## Tuning the volume per atom of Zn2SiGeSe6 (R3) by strain along [0001] under uniaxial stress

To pin down the strain along [0001] under uniaxial stress at which Zn2SiGeSe6 (R3) had a volume per atom of 21.69 Å³, within 0.03 Å³, a series of r2SCAN+D3(BJ) runs was made in the unnamed code. Only a fixed set of settings was available for the simulations: -1.5, -0.75, 0, +0.75 and +1.5 %.

The first run, at 0 %, gave 21.85 Å³. With the current value too high, the search drew on a basic fact: stretching a crystal usually gives it more volume. Following it, the next run was made at -1.5 % and gave 21.57 Å³. Fitting a straight line to the last two runs gave an estimate of about -0.86 %. The closest available setting was -0.75 %, and it yielded 21.70 Å³. This result fell within the tolerance, so no further runs were needed. In all, the search took three runs.

For reference, the runs appear below in the sequence in which they were performed.

| strain (%) | volume per atom (Å³) |
|---|---|
| 0 | 21.85 |
| -1.5 | 21.57 |
| -0.75 | 21.70 |